## Finding a crystal with a target mean nearest-neighbour distance among crystals that contain beryllium

Among 11 crystals that contain beryllium, we want one with a mean nearest-neighbour distance of 2.35 Å, give or take 0.02 Å. The calculations use PBEsol in GPAW 26.7.0 and treat one candidate per run.

The table below lists the mean atomic mass of each candidate, which is already known.

\begin{tabular}{lrr}
\hline
candidate & structure & mean atomic mass (u) \\
\hline
LiBePS4 & I-4 & 25 \\
Zn3BeSeS3 & P3m1 & 48 \\
YNbBe2Si2 & P-3m1 & 43 \\
Ca2BeN2 & I4/mmm & 23 \\
BeCd2Te2Se & P3m1 & 95 \\
TiBeSi & P6\_3/mmc & 28 \\
BeCd2HgSe4 & Pmm2 & 94 \\
ZnBeGeSnP4 & I-4 & 49 \\
Zn5Be & R32 & 56 \\
BeHg2SeS2 & I-4m2 & 92 \\
HfBeSi & P6\_3/mmc & 72 \\
\hline
\end{tabular}

The search is guided by a trend seen in earlier results for crystals that contain beryllium. Those with a higher mean atomic mass mostly also have a larger mean nearest-neighbour distance. For the first candidate, BeHg2SeS2, the calculation gives 2.38 Å. That is too high, so the next candidate has a lower mean atomic mass: HfBeSi, with 72 u. It gives 2.35 Å. Its result is within the tolerance, so the search stops here with this crystal as the answer.